To determine the share of Al replaced by Si at which ScAlN2 (P3m1) attains a lattice parameter c of 5.21 Å, within 0.01 Å, a series of PBE calculations was carried out in VASP. Only the settings 0, 11.11, 16.67 and 25 % can be examined, as the runs are restricted to these values.

The search begins at 16.67 %, where the value is 5.32 Å. Since the value exceeds the target and one run gives no indication of direction, the next calculation is placed at 0 %, yielding 5.21 Å. This lies within the tolerance, and the search ended there.